A search among crystals that contain copper for a given formation energy

Goal: find, among 14 crystals that contain copper, a crystal whose formation energy is within 0.0600 eV/atom of -1.0701 eV/atom. The formation energy of each candidate is calculated separately with r2SCAN in the unnamed code.

For each candidate, the mean nearest-neighbour distance is known from earlier calculations:

```
candidate,structure,mean nearest-neighbour distance (Å)
Al2CuAu,P3m1,2.61
CuO,wurtzite,1.90
ZnAlCuSe3,Cm,2.39
Ba2Cu3O5,Cmmm,2.08
YCuO2,R-3m,1.93
BeCu3Te4,P-43m,2.46
CuAgHgSnSe4,I-4,2.49
CuSi2P3,Imm2,2.24
Al2Cu2S3O,Pm,2.10
CdCu2SnSe4,I-42m,2.47
Nb2CuIr,Pmm2,2.73
CuPt,WC type,2.65
Ni2Cu7,P-31m,2.50
GaCuTe2,P4/mmm,2.80
```

Earlier results show a trend for crystals that contain copper. Those whose mean nearest-neighbour distance is larger mostly have a higher formation energy, and this guides the selection. We start with CdCu2SnSe4: -0.4519 eV/atom. Since the value is above the target, the next candidate has a smaller mean nearest-neighbour distance: CuSi2P3 at 2.24 Å, giving -0.2700 eV/atom. Contrary to the rule of thumb, CuSi2P3 lies further from the target than the previous candidate. The mean nearest-neighbour distance evidently does not decide the outcome alone, and the search goes on. To bring the value down, YCuO2 is chosen for its smaller mean nearest-neighbour distance of 1.93 Å. It yields -2.6012 eV/atom. Linear estimate from the last two results: a mean nearest-neighbour distance of about 2.13 Å. Nearest remaining candidate: Al2Cu2S3O (2.10 Å). Result: -1.0934 eV/atom. This value matches the target of -1.0701 eV/atom within the tolerance, so the search ends with this crystal.